Calculations with PBE in Quantum ESPRESSO were used to find the pressure that brought the volume per atom of Si4SnC5 (P3m1) to 11.52 Å³, within 0.02 Å³. Only the settings 0, 1.5, 3 and 6 GPa were available for runs.

A first calculation at 0 GPa gave 11.60 Å³. Since the value was too high and pressure lowers the volume per atom, the setting was moved to 1.5 GPa. That run gave 11.51 Å³. The result lay within the tolerance, so the search stopped there.